We ask at which biaxial strain in the (0001) plane the band gap of WMoS4 (P-6m2) reaches 0.805 eV within 0.009 eV, and answer this with TPSS calculations in Quantum ESPRESSO 7.5. The structures come from a prior relaxation with PBE+D3(BJ). We compute this quantity only at -1, 0, +1 and +2 %.

At +2 %, the calculation yields 0.542 eV.

The search starts at one end of the range, where the value turns out too low. The remaining settings all lie on one side, and the run with 0 % returns 0.805 eV. The result meets the tolerance, and no further runs are needed.